Among 10 crystals that contain molybdenum, which one reaches a density of 6.3 g/cm³, to within 0.3 g/cm³? Candidates are calculated one by one with PET-OMAD-S in UPET. The mean atomic mass of each candidate is already known and is listed below.

\begin{tabular}{lrr}
\hline
candidate & structure & mean atomic mass (u) \\
\hline
Ti2Al5Mo & Pmm2 & 40.82 \\
MoSiN2 & R-3m & 38.01 \\
MoP & rock salt & 63.46 \\
Ti4MoN5 & C2/m & 35.75 \\
TaMoC2 & R-3m & 75.23 \\
TaMoN2 & Imm2 & 76.23 \\
Ti2Mo3 & C2/m & 76.72 \\
BaSr2TiMoO8 & R3m & 44.95 \\
MoSnPbC & Pmm2 & 108.47 \\
WMo3 & R-3m & 117.92 \\
\hline
\end{tabular}

For crystals that contain molybdenum, those whose mean atomic mass is higher have mostly had a density that is higher as well, according to earlier results. That guides which candidate comes next.

1. I start with MoSiN2, which gives 7.2 g/cm³.
2. Too high, so I pick Ti4MoN5, whose mean atomic mass is lower at 35.75 u. Its result is 6.3 g/cm³.

That matches the target of 6.3 g/cm³, and the search stops after two runs.